### Setting the transverse strain of MgSc (CsCl type) through the strain along [110] under uniaxial stress

Calculations with PBEsol in the unnamed code are used to find at which strain along [110] under uniaxial stress the transverse strain of MgSc (CsCl type) comes to −0.47 %, within 0.06 %. Runs are possible only at -2, -1, +1 and +2 %.

First run: −1 %, giving 0.33 %.

The last result is too high, and a crystal that is stretched in one direction usually shrinks across it. The next setting is +1 %. It yields −0.28 %.

From a straight line through the last two points, the target lies at about +1.6 %. The run at +2 % gives −0.51 %.

The result meets the target of −0.47 % within the tolerance. The search ends after three runs.